# Finding the biaxial strain in the (001) plane that gives SnO (Pmn2_1) the wanted band gap

We want to find the biaxial strain in the (001) plane that brings the band gap of SnO (Pmn2_1) to 1.39 eV, within 0.01 eV. The band gap is calculated with LDA, using Elk. The crystal structures had been relaxed with r2SCAN+rVV10 before these calculations were run. The available settings are limited to -2, -1, 0, +1 and +2 %, and no runs are possible between or beyond them.

The search begins at 0 %. The result is 1.35 eV. The value is below the target. With only one run it is not yet clear which direction raises it, so the next run is at +2 %, which gives 1.44 eV.

The straight line through the last two points crosses the target at about +0.9 %. Running at +1 %, the closest available setting, gives 1.39 eV. With this result inside the tolerance, the search for 1.39 eV is complete after three runs.